For SiC (zinc blende), the goal is a volume per atom of 10.69 Å³ within 0.02 Å³, and PBE calculations in GPAW 26.7.0 are used to find the biaxial strain in the (001) plane that achieves it. Runs were possible at 0, +1, +2 and +3 % and at no other settings, which limits the question to these points.

At 0 %, the initial run gives 10.55 Å³.

The value so far was too low. Because stretching a crystal usually gives it more volume, the next run used +2 %, which gave 10.83 Å³.

Drawing a straight line through the last two results places the target near +1.0 %. The run at +1 %, the nearest possible setting, gives 10.69 Å³.

The value is therefore acceptable, and the search concludes after three runs in total.